Strain along [111] under uniaxial stress and the density of Cs2SeBr6 (Fm-3m)

The runs below seek the strain along [111] under uniaxial stress at which Cs2SeBr6 (Fm-3m) has a density of 4.50 g/cm³, within 0.01 g/cm³. All of them were carried out with PBEsol in VASP 6.6.1. Because runs are possible only at -2.4, -1.2, 0, +1.2 and +2.4 %, any setting outside this list lies beyond what the data set can address.

At +1.2 %, the starting point, the calculation yields 4.47 g/cm³. The result up to here was too low. Given that stretching a crystal usually lowers its density, the appropriate next setting was 0 %, and it gave 4.50 g/cm³. With this the search was complete, since the result is within the tolerance.